## Lattice parameter a of In4BiSb3 (I4mm) versus pressure: search for a target value

For In4BiSb3 (I4mm), the pressure giving a lattice parameter a of 6.9977 Å (within 0.0030 Å) is determined by MACE-MPA-0 calculations in MACE 0.3.16. Results can be obtained for 0, 0.5, 1, 1.5 and 2 GPa, but not for intermediate or other settings.

A first run at 0 GPa gives 7.0133 Å. The result so far is too high. The search continues on the side indicated by the fact that pressure usually shortens the lattice parameters, with 1 GPa giving 6.9812 Å. Fitting a straight line to the last two runs puts the target near 0.49 GPa. At 0.5 GPa, the nearest available setting, the result is 6.9981 Å. This is within tolerance of the target, 6.9977 Å, and the search ends after three runs.